Using PET-OMat-S in UPET, we calculate the substitution energy of 12 iridium-doped crystals one at a time until one comes to 0.685 eV, within 0.070 eV.

The change in volume per atom of each candidate is known from earlier calculations and is listed below.

| candidate | crystal structure | defect | change in volume (%) |
|---|---|---|---|
| ScNiSb | half-Heusler | Ir-doped, cell of 24 atoms | 2.079 |
| LiNbO3 | R3c | Ir-doped, cell of 40 atoms | -1.163 |
| Ti2Pt2SiGe | P-4m2 | Ir-doped, cell of 24 atoms | 0.025 |
| TiPtGe | half-Heusler | Ir-doped, cell of 24 atoms | 0.032 |
| GaHg2PtPb2 | R-3m | Ir-doped, cell of 24 atoms | -0.564 |
| PtN2 | Pa-3 | Ir-doped, cell of 24 atoms | -0.070 |
| AlFeCo2 | Heusler | Ir-doped, cell of 32 atoms | 1.523 |
| GaSb | zinc blende | Ir-doped, cell of 32 atoms | -0.569 |
| Cs2PtC2 | P-3m1 | Ir-doped, cell of 30 atoms | 0.071 |
| Li2GaRh | F-43m | Ir-doped, cell of 32 atoms | -0.027 |
| FeNi4Pd2Pt | P4mm | Ir-doped, cell of 32 atoms | -0.252 |
| Al6Co5Ru | P4/mmm | Ir-doped, cell of 24 atoms | 1.632 |

For iridium-doped crystals, previous results suggest that the substitution energy is mostly lower where the change in volume per atom is larger. The choice is guided by this.

For the first candidate, Ir-doped PtN2, the calculation gives -0.142 eV. Too low. The next candidate, Ir-doped GaHg2PtPb2, has a smaller change in volume per atom (-0.564 %) and gives 1.101 eV. The linear estimate from the last two results places the target near a change in volume per atom of -0.399 %. The closest remaining candidate is Ir-doped FeNi4Pd2Pt, at -0.252 %, which yields 0.636 eV. So this crystal is the answer, matching 0.685 eV closely enough.